This entry seeks the biaxial strain in its plane at which SnSb2Te4 (single layer) has a maximum zone-centre phonon frequency without LO shift of 162 cm⁻¹. A deviation of 1 cm⁻¹ is accepted. The runs use PET-OMat-S in UPET. Runs are available only at the following settings: -0.8, 0, +0.8 and +1.6 %.

The first run, at 0 %, gives 160 cm⁻¹. This is too low. One run does not show which way to go. A second run at -0.8 % gives 165 cm⁻¹. Between -0.8 % and 0 % there is no further setting. Their results enclose the target of 162 cm⁻¹. Each misses the tolerance. The best available result is 160 cm⁻¹, from 0 %. Interpolating linearly gives about -0.32 % for the target.